## Finding the biaxial strain in the (001) plane at which YSe (rock salt) reaches a chosen volume per atom

Using VASP 6.6.1 and PBE, we search for the biaxial strain in the (001) plane at which YSe (rock salt) reaches a volume per atom of 22.8 Å³ within 0.1 Å³. Calculations are available only at the following settings: -3, -2, -1 and 0 %.

At −1 %, the first result is 23.6 Å³.

Physics tells us that stretching a crystal usually gives it more volume. With the current value too high, the search moves to −2 %, which gives 23.2 Å³.

A straight line through the last two runs reaches the target at about −3.0 %. The nearest available setting is −3 %, which gives 22.8 Å³.

Since this result is within the tolerance of the target, no further run is needed.